**Reaching a target density in MgB2 (P6/mmm) by varying the share of Mg replaced by Hf**

Which share of Mg replaced by Hf gives MgB2 (P6/mmm) a density of 2.9 g/cm³, within 0.4 g/cm³? We find out by calculation with PBEsol in GPAW 26.7.0. Only the settings 0, 33.3, 66.7 and 100 % are open to us.

The search starts at 33.3 %, which gives 5.6 g/cm³. The value lies above the target. One point does not fix the direction. So we try 66.7 % next, which gives 8.5 g/cm³. By a linear estimate, the target lies at about 2 %. The nearest setting available is 0 %, which yields 2.7 g/cm³. That result is close enough to the target of 2.9 g/cm³. The search stops here.